A maximum zone-centre phonon frequency without LO shift of 316.0 cm⁻¹, within 2.0 cm⁻¹, is targeted for CdF2 (fluorite) by varying the pressure. All runs were made in VASP with PBEsol. The available settings are limited to 0, 2.5, 5 and 10 GPa.

The first run, at 0 GPa, gives 302.5 cm⁻¹. The first run was made at an extreme of the available settings, and its result was too low. Only settings on one side therefore remain, so 5 GPa was tried next. This gave 327.9 cm⁻¹. A linear estimate from the last two runs puts the target at about 2.7 GPa. The closest setting available, 2.5 GPa, was used and gives 315.6 cm⁻¹. This falls within the tolerance, so the search is complete after three runs.

A summary of all runs, in the order of execution, is given here.

| pressure (GPa) | max. phonon at Γ, no LO shift (cm⁻¹) |
|---|---|
| 0 | 302.5 |
| 5 | 327.9 |
| 2.5 | 315.6 |